Which of the crystals of space group P3m1 has the wanted Debye temperature

Among 13 crystals of space group P3m1, we look for one with a Debye temperature of 310 K, within 20 K. Each candidate is calculated in turn with PBEsol+D3 in SIESTA 5.4.2.

The table lists the volume per atom of every candidate, taken from earlier calculations.

| candidate | volume per atom (Å³) |
|---|---|
| AlInSbP | 27.1 |
| Al3SbAsP | 24.0 |
| Al2SbAs | 26.0 |
| CdHgSeS | 25.6 |
| AlInBiP | 28.4 |
| GaAlSb2 | 28.9 |
| ZnCdSe2 | 25.1 |
| ZnCdTe2 | 30.9 |
| MgGeN2 | 12.1 |
| GaAlN2 | 10.9 |
| CdZnS2 | 21.7 |
| MgCd3Se2S2 | 25.1 |
| Mg4TeS3 | 24.8 |

The choice of candidate follows a pattern seen earlier for crystals of space group P3m1. Where the volume per atom is larger, the Debye temperature is mostly lower.

The calculation for ZnCdTe2, the first candidate, gives 178 K.

To raise the result, we choose Al2SbAs, whose volume per atom of 26.0 Å³ is smaller. The calculation gives 320 K.

This crystal is therefore the one sought, and the search ends after two runs.